## A target shear modulus among crystals that contain silver

Which of 11 crystals that contain silver has a shear modulus of 23 GPa, to within 1 GPa? We calculate the shear modulus with PET-OMAD-S+D3(BJ) in UPET, one candidate at a time.

The volume per atom of each candidate is known from earlier calculations and is listed below.

```
candidate,volume per atom (Å³)
Mg2AlAgS4 (I-42m),21.0
Ca3Ag3Sb2As (P-62m),21.6
GaAg2BTeSe3 (P1),21.5
YAgSe2 (P3m1),24.3
Rb2LuAgI6 (Fm-3m),38.5
GaAg2BTe4 (I-4),25.8
BaAg2S2 (P-3m1),21.9
CsRbAgSbCl6 (F-43m),28.2
AlAgSi2N4 (I-4),10.3
InAgW2O8 (P2),12.1
InCd2AgSe4 (I-42m),26.8
```

For crystals that contain silver, previous results suggest that the shear modulus is mostly lower where the volume per atom is larger. The choice is guided by this.

We start with Ca3Ag3Sb2As, whose shear modulus comes out as 38 GPa.

To bring the value down, we pick InCd2AgSe4, whose volume per atom of 26.8 Å³ is larger. This yields 14 GPa.

From a straight line through the last two results, the target should lie at a volume per atom of about 24.9 Å³. Among the remaining crystals, YAgSe2 is closest with 24.3 Å³. Its result is 15 GPa.

To bring the value up, we pick BaAg2S2, whose volume per atom of 21.9 Å³ is smaller. This yields 19 GPa.

There is no match, then. According to both the search rule and the results in hand, the crystal we want ought to have a volume per atom somewhere between 21.6 Å³ and 21.9 Å³. None of the untried candidates lies between those values. Of everything computed, BaAg2S2 came closest, at 19 GPa.